The strain along [11-20] under uniaxial stress is varied until the density of SiC (P6_3mc) comes to 3.22 g/cm³, within 0.01 g/cm³. The runs use PBEsol in CP2K. The available settings are -2, -1, 0, +1 and +2 %, and no others can be run.

The first run, at 0 %, gives 3.20 g/cm³. So far the result is too low. It is known that stretching a crystal usually lowers its density. This points to -2 % as the next setting, which gives 3.25 g/cm³. Drawing a straight line through the last two results puts the target near -0.8 %. The next run is at -1 %, the nearest setting available, and gives 3.22 g/cm³. This is within the tolerance, and the search ends after three runs.